### The volume per atom of VReS4 (P-3m1) as a function of biaxial strain in the (0001) plane

Calculations with PBE+D3(BJ), performed in VASP, are used to determine the biaxial strain in the (0001) plane at which the volume per atom of VReS4 (P-3m1) equals 16.618 Å³ to within 0.020 Å³. Calculations are available only at the following settings: 0, +0.5, +1 and +1.5 %.

The first run, at 0 %, gives 16.383 Å³. So far the value is too low. It is known that stretching a crystal usually gives it more volume. The search therefore moves to +1 %, and the result is 16.629 Å³. The target of 16.618 Å³ is thereby met within the tolerance, and the search stops here. Interpolating between the calculated points, the setting for exactly 16.618 Å³ is estimated at about +0.955 %.